The goal is a volume per atom of 17.81 Å³ for Ag5Sn (R32), within 0.05 Å³. We change the biaxial strain in the (10-10) plane and calculate the volume per atom with PET-OMAD-S, using UPET. Pick the setting from this list: 0, +1.2, +2.4 and +3.6 %. Other values cannot be run.

At 0 %, the first run gives 17.51 Å³. The current value is too low. Because stretching a crystal usually gives it more volume, the next setting is +1.2 %. This run gives 17.70 Å³. From the last two runs, a straight line points to about +1.9 %. We use +2.4 %, the nearest available setting. The result is 17.94 Å³. Settings +1.2 % and +2.4 % sit next to each other. The target 17.81 Å³ falls between their results. Neither is close enough. The nearer one is +1.2 %, with 17.70 Å³. Drawing a line between them, we reach the target at about +1.7 %.